Calculations with PBE in CP2K, one candidate at a time, are used to find which of 11 crystals of space group I-4m2 has an effective electron mass of 0.43 mₑ, within 0.06 mₑ.

We start from known values. The minimum direct gap of each candidate has been calculated before, and the table shows the results.

| candidate | minimum direct gap (eV) |
|---|---|
| Cd4HgS5 | 0.65 |
| La3Ti2N3O4 | 1.02 |
| Hf2SiSnO8 | 3.40 |
| LaYV2O8 | 2.89 |
| Al2GaSbAs2 | 0.74 |
| ZrHfSiGeO8 | 4.67 |
| Li2YInO4 | 2.71 |
| Hf2SiPbO8 | 1.97 |
| Si4Ge5Sn | 0.36 |
| TaInSi2O8 | 3.76 |
| Hf2SiGeO8 | 4.60 |

Earlier calculations on crystals of space group I-4m2 show that the effective electron mass mostly increases with the minimum direct gap. This rule, which we apply only to crystals of space group I-4m2, guides the choice.

A calculation for ZrHfSiGeO8 comes first and yields 1.51 mₑ. Since the value is too high, we look for a smaller minimum direct gap. La3Ti2N3O4, at 1.02 eV, gives 0.44 mₑ. This crystal meets the requirement, and we stop here after two runs.